Among 12 crystals that contain gallium, the crystal with a mean nearest-neighbour distance of 1.9450 Å, within 0.0300 Å, was searched for by calculating candidates individually with TPSS in VASP.

For each candidate the mean atomic mass is already available, and the values are listed below.

| candidate | structure | mean atomic mass (u) |
|---|---|---|
| Ga4CO4 | Cmc2_1 | 39.43 |
| GaAl3As4 | P-43m | 56.29 |
| GaInSb2 | R3m | 107.02 |
| MnGaCo2 | Heusler | 60.63 |
| Al2GaAs2P | P3m1 | 50.75 |
| Al2Ga3InN6 | Pm | 38.50 |
| AlGa2As2N | I-4m2 | 55.05 |
| GaIn5As4P2 | Cm | 83.79 |
| ZnGa4CdO8 | F-43m | 41.76 |
| GaBPN | P3m1 | 31.38 |
| LiGaAgPt | F-43m | 94.90 |
| SrGa2 | P6/mmm | 75.69 |

In previous work on crystals that contain gallium, crystals with a higher mean atomic mass were found for the most part to have a larger mean nearest-neighbour distance. This observation informed the order in which candidates were examined.

We began with GaAl3As4, for which the mean nearest-neighbour distance was calculated to be 2.4707 Å.

Since the value was too high, GaBPN was calculated next, its mean atomic mass of 31.38 u being lower. The result was 1.7848 Å.

Linear estimation from the two most recent results points to a mean atomic mass of about 37.20 u. Among the remaining crystals, Al2Ga3InN6, with 38.50 u, is closest and gave 1.9334 Å.

This crystal thus satisfies the target of 1.9450 Å and concludes the search.